**Choice of a crystal among crystals of three elements by maximum zone-centre phonon frequency without LO shift**

Of 10 crystals of three elements, one is sought whose maximum zone-centre phonon frequency without LO shift comes to 341.0 cm⁻¹, within 20.0 cm⁻¹. Each candidate is calculated in turn with PBE in the unnamed plane-wave code.

The table gives the volume per atom of the candidates, known from earlier calculations.

\begin{tabular}{lr}
\hline
candidate & volume per atom (Å³) \\
\hline
Al4CoAg (R-3m) & 17.1 \\
ZnIn2Ag (Heusler) & 22.0 \\
Na3SI (R3m) & 30.2 \\
Ti2AlN3 (P6\_3mc) & 11.7 \\
HfSnO4 (I4\_1md) & 12.8 \\
Cr3InN4 (Pm-3m) & 10.3 \\
Ga2AsP (P-4m2) & 22.2 \\
HfSnO4 (I4\_1/amd) & 13.3 \\
Ga2In3N5 (R3m) & 14.3 \\
HfGeO4 (I4\_1/a) & 10.6 \\
\hline
\end{tabular}

Earlier results for crystals of three elements show that those with a larger volume per atom mostly have a lower maximum zone-centre phonon frequency without LO shift. This guides the choice among the candidates.

For the first candidate, Ga2In3N5, the maximum zone-centre phonon frequency without LO shift comes out as 658.5 cm⁻¹.

This is too high, so the next candidate has a larger volume per atom: Ga2AsP, at 22.2 Å³. It gives 346.5 cm⁻¹.

Its result meets the target of 341.0 cm⁻¹ within the tolerance, and the search among the crystals ends.